## Locating a crystal with a set c-axis lattice thermal conductivity at 300 K among crystals of space group P-3m1

Among 12 crystals of space group P-3m1, one with a c-axis lattice thermal conductivity at 300 K of 9.15 W/(m K) (tolerance 0.30 W/(m K)) is sought. Candidates are calculated one by one using PET-OMAD-S in UPET. The transverse speed of sound of each candidate is known from earlier calculations and is listed below.

| candidate | transverse speed of sound (km/s) |
|---|---|
| BaMg2As2 | 2.8 |
| SrZn2P2 | 3.1 |
| CaZn2As2 | 2.6 |
| Sr2CaO3 | 3.6 |
| Sc2AlN3 | 5.9 |
| Ca2MgSe3 | 2.9 |
| Sr2CaSe3 | 2.5 |
| Ca2MgTe3 | 2.4 |
| SrMg2Sb2 | 2.4 |
| Y2O3 | 2.9 |
| Sc2InN3 | 4.4 |
| Ca2MgS3 | 3.9 |

The choice of candidates follows a trend seen earlier for crystals of space group P-3m1. Where the transverse speed of sound is higher, the c-axis lattice thermal conductivity at 300 K is mostly higher as well.

The first candidate is Ca2MgTe3. Its c-axis lattice thermal conductivity at 300 K comes out as 4.47 W/(m K).

Too low. Moving to a higher transverse speed of sound, Sr2CaO3 (3.6 km/s) is calculated and yields 5.55 W/(m K).

The value falls short of the target. Next is Sc2InN3, which has a higher transverse speed of sound (4.4 km/s). Result: 9.20 W/(m K).

This crystal meets the target, and no further candidates need to be checked.